The static permittivity of MgZnO2 (R-3m) as a function of strain along [0001] under uniaxial stress

Using PBEsol in VASP 6.6.1, we search for the strain along [0001] under uniaxial stress that gives MgZnO2 (R-3m) a static permittivity of 15.22, within a tolerance of 0.06. Calculations can be done at -3, -2, -1 and 0 % and at no other settings.

At 0 %, the first result is 16.08. We started at the edge of the range and landed too high. From here the search can only go one way, so we try −2 %. This gives 15.38. That step went the right way but not far enough, so we go further, to −3 %. It gives 15.08. So the search ends without a match. Between −3 % and −2 % the result crosses 15.22, yet both results miss the tolerance. We report −3 %, which gives 15.08, as the closest. A linear estimate puts the target at about −2.5 %.